The task is to pick, from 11 films that contain indium, a crystal whose band gap is 0.504 eV, within 0.070 eV. The band gap is computed with PBEsol in VASP, one candidate after another.

Earlier calculations give the mean nearest-neighbour distance for every candidate, listed below.

\begin{tabular}{lrrr}
\hline
candidate & crystal structure & film & mean nearest-neighbour distance (Å) \\
\hline
ZnInNiBi(11-20) & P3m1 & 8.6 Å & 2.5376 \\
InNi2Au2Sn(001) & – & 12 Å, In at the surface & 2.6545 \\
GaInTe2(11-20) & R-3m & 8.5 Å & 2.7947 \\
Al3In2AsP4(11-20) & R3m & 8.0 Å & 2.3878 \\
CsInO2(11-20) & P6\_3/mmc & 6.8 Å & 2.2764 \\
LaInCd2(111) & – & 8 Å, Cd at the surface & 3.1607 \\
InPd2Sb(100) & Pmn2\_1 & 5.9 Å & 2.6333 \\
AlInSbP(11-20) & P3m1 & 4.2 Å & 2.4335 \\
InP(110) & zinc blende & 4.2 Å & 2.4819 \\
AlGa2In2P5(010) & Cm & 5.9 Å & 2.3746 \\
InCuSe2(110) & I-42d & 12.2 Å & 2.4191 \\
\hline
\end{tabular}

Earlier results for films that contain indium suggest that a larger mean nearest-neighbour distance usually goes with a smaller band gap, and we use that to guide the choice.

For the first calculation I took Al3In2AsP4(11-20). The result is 1.297 eV. Since the result is too high, I moved to a crystal with a larger mean nearest-neighbour distance, namely InPd2Sb(100) (2.6333 Å), which gives 0.000 eV. Fitting a straight line to the last two results suggests a mean nearest-neighbour distance of about 2.5379 Å. Among the remaining candidates, ZnInNiBi(11-20) (2.5376 Å) is nearest, and it gives 0.000 eV. Too low, so the next choice is InCuSe2(110), whose mean nearest-neighbour distance is smaller at 2.4191 Å. The result is 0.451 eV. With this result the crystal counts as a match for 0.504 eV, and no further candidates need to be checked.